Candidates from a set of 9 crystals of three elements are calculated one at a time with PBEsol in VASP, until one shows a density of 6.71 g/cm³ within 0.07 g/cm³. The table collects the mean atomic mass of the candidates, which we know before starting.

| candidate | structure | mean atomic mass (u) |
|---|---|---|
| Y2GaN3 | R3 | 48.3 |
| W3MoO12 | P4/mmm | 52.5 |
| GaInTe2 | P4/mmm | 109.9 |
| BaGe6N8 | Imm2 | 45.7 |
| Zn2SnO3 | I4/mmm | 49.6 |
| NbReW2 | P4mm | 161.7 |
| Cd7Se3S4 | R3m | 82.3 |
| In2AsP | F-43m | 83.9 |
| CaLiPb2 | F-43m | 115.4 |

Among crystals of three elements, a higher mean atomic mass mostly goes with a higher density in earlier results. We use this trend to choose the next candidate.

For BaGe6N8, the first candidate, we obtain a density of 5.50 g/cm³. Since the result is too low, the next candidate has a higher mean atomic mass. For W3MoO12 (52.5 u), we obtain 6.33 g/cm³. To bring the value up, we select Cd7Se3S4, whose mean atomic mass of 82.3 u is higher, and obtain 5.21 g/cm³. For Cd7Se3S4, the value departs from the target instead of approaching it, so mean atomic mass only partly guides the choice. We proceed with further candidates. Being below the target, this points to a crystal with a higher mean atomic mass, and GaInTe2, at 109.9 u, yields 6.75 g/cm³. This crystal meets the requirement, and no further candidates need checking.